## Searching crystals that contain aluminium for a wanted density of states near the Fermi level

This search covers 17 crystals that contain aluminium. The goal is a density of states near the Fermi level of 0.36 states/eV per atom, within 0.02 states/eV per atom. Candidates are calculated one at a time with MS2 in GPAW. Before these calculations, all structures were relaxed with r2SCAN. We already have the mean atomic mass of each candidate. The table shows these values.

<table>
<tr><th>candidate</th><th>structure</th><th>mean atomic mass (u)</th></tr>
<tr><td>Al3Au</td><td>P6_3/mmc</td><td>69.5</td></tr>
<tr><td>TiTaAl6</td><td>P4/mmm</td><td>48.8</td></tr>
<tr><td>Y3AlP4</td><td>Pm-3m</td><td>52.2</td></tr>
<tr><td>TiAl6W</td><td>C2/m</td><td>49.2</td></tr>
<tr><td>Al4CuRu</td><td>C2/m</td><td>45.4</td></tr>
<tr><td>AlBSbAs</td><td>R3m</td><td>58.6</td></tr>
<tr><td>Al3SbPN</td><td>Cm</td><td>41.3</td></tr>
<tr><td>NbAl</td><td>Cmmm</td><td>59.9</td></tr>
<tr><td>Al4CoNiPt2</td><td>Pm</td><td>77.0</td></tr>
<tr><td>CaAl6</td><td>Pm-3m</td><td>28.9</td></tr>
<tr><td>BaAl2SnO6</td><td>P4/mmm</td><td>40.6</td></tr>
<tr><td>Al3Ag</td><td>P6_3/mmc</td><td>47.2</td></tr>
<tr><td>Al3Ir</td><td>P6_3/mmc</td><td>68.3</td></tr>
<tr><td>Al2Au</td><td>antifluorite</td><td>83.6</td></tr>
<tr><td>TaAlCo6</td><td>P-6m2</td><td>70.2</td></tr>
<tr><td>TaAl</td><td>Cmmm</td><td>104.0</td></tr>
<tr><td>AlIr3</td><td>Cu3Au type</td><td>150.9</td></tr>
</table>

Earlier results for crystals that contain aluminium show a trend. Those with a higher mean atomic mass mostly have a higher density of states near the Fermi level. We use this to choose the next candidate. The first candidate is TiAl6W. Its density of states near the Fermi level comes out as 0.22 states/eV per atom. Too low. We move to a higher mean atomic mass and choose Al3Ir (68.3 u). The result is 0.24 states/eV per atom. The result is below the target. The next candidate should have a higher mean atomic mass. We take Al2Au, whose mean atomic mass is 83.6 u. It gives 0.30 states/eV per atom. By a straight line through the last two results, we need a mean atomic mass of about 98.9 u. TaAl has 104.0 u, the nearest value left. Its result is 0.36 states/eV per atom. The tolerance is met. We have found the crystal we were looking for.